Runs at different values of the pressure were performed with PBEsol in VASP in order to bring the density of Al4InSb5 (R3m) to 4.55 g/cm³, within 0.01 g/cm³. Runs can be carried out at 0, 1, 2 and 3 GPa and at no other settings.

The first calculation, at 2 GPa, gives 4.72 g/cm³. The last value was found to be too high. This points to the side of 1 GPa, because pressure raises the density, and a value of 4.64 g/cm³ was obtained with that setting. The last two runs define a straight line that meets the target near -0.1 GPa. The closest setting that can be used is 0 GPa, which gives 4.55 g/cm³. Since the deviation from 4.55 g/cm³ is within the tolerance, this setting was accepted and the search was terminated after three runs.